Target elastic constant C33 314 GPa, tolerance 20 GPa, among 9 crystals of space group P-4m2 that contain carbon. Calculations one candidate at a time, PET-OMAD-S in UPET 0.3.1.

Earlier calculations give the following mean nearest-neighbour distance for the candidates.

| candidate | mean nearest-neighbour distance (Å) |
|---|---|
| GeSn4C3 | 2.25 |
| SnC3 | 1.79 |
| GeC3 | 1.72 |
| SiPb2C | 2.43 |
| WSiC2 | 1.93 |
| SiC3 | 1.68 |
| LuMgAlC2 | 2.22 |
| HfSiC2 | 1.99 |
| SiGe2C | 2.14 |

For crystals of space group P-4m2 that contain carbon, mean nearest-neighbour distance and elastic constant C33 have mostly moved in opposite directions in earlier results: a larger mean nearest-neighbour distance, a lower elastic constant C33. Candidates are picked accordingly.

First run on SiGe2C: 187 GPa. Being below the target, this result points to a crystal with a smaller mean nearest-neighbour distance. HfSiC2, whose mean nearest-neighbour distance is 1.99 Å, gives 299 GPa. This crystal meets the target within tolerance, found after two runs. End of search.